We search 11 crystals that contain scandium for one with a refractive index of 2.06, give or take 0.06, running PBEsol in VASP 6.6.1 for one candidate at a time.

The table lists the band gap of every candidate, taken from earlier calculations.

| candidate | structure | band gap (eV) |
|---|---|---|
| Sc2CuAgS4 | I-42m | 1.378 |
| Sc2AlInN4 | Pmm2 | 1.187 |
| Sc2Ga2InN5 | Imm2 | 1.400 |
| BaSrScSbO6 | R3 | 3.656 |
| Sc2AlGaN4 | R3m | 0.630 |
| ScGaBi2O6 | R-3 | 2.636 |
| YScTa2O8 | P2 | 4.133 |
| MgSc2S4 | spinel | 1.454 |
| ScTaSi2O8 | I-4m2 | 3.656 |
| YScF6 | Fm-3m | 6.807 |
| ScInF6 | R-3 | 5.906 |

For crystals that contain scandium, earlier results link a larger band gap to a lower refractive index in most cases. That guides which candidate comes next.

First candidate: ScInF6. Its refractive index comes out at 1.50. That is too low, so we move to a crystal with a smaller band gap: BaSrScSbO6, at 3.656 eV. It gives 2.10. The result meets the target of 2.06, so this crystal is the answer.